**Worked problem: a target effective electron mass among crystals that contain oxygen**

Sought is a crystal among 11 crystals that contain oxygen whose effective electron mass lies within 0.050 mₑ of 0.529 mₑ. Calculations use PW91 in VASP 6.6.1, one candidate after another. All structures come from an earlier relaxation with PBE, a different method. Given data: the band gap of every candidate, taken from earlier calculations.

\begin{tabular}{lrr}
\hline
candidate & structure & band gap (eV) \\
\hline
Al3InO6 & Cm & 3.09 \\
BaSrHf2O6 & Imm2 & 3.84 \\
NaCa2Ta3O10 & P4/mmm & 2.24 \\
CsYSO & Pmm2 & 1.50 \\
BaCaSn2O6 & P4/mmm & 0.90 \\
SrCaZr2O6 & P4/mmm & 3.30 \\
Zn4SiGeO8 & I-4 & 2.24 \\
CaSO4 & Pmn2\_1 & 5.74 \\
HfSiO4 & P2\_1/c & 3.06 \\
HfO2 & P2\_1/c & 3.99 \\
CdSO4 & Pmn2\_1 & 3.07 \\
\hline
\end{tabular}

To choose the next candidate, use the trend seen earlier for crystals that contain oxygen: those with a larger band gap mostly have a larger effective electron mass. The first candidate is CdSO4, with an effective electron mass of 0.430 mₑ. To bring the value up, SrCaZr2O6 is taken next, since its band gap is larger (3.30 eV). The result is 0.517 mₑ. Match found. The search is complete after two runs.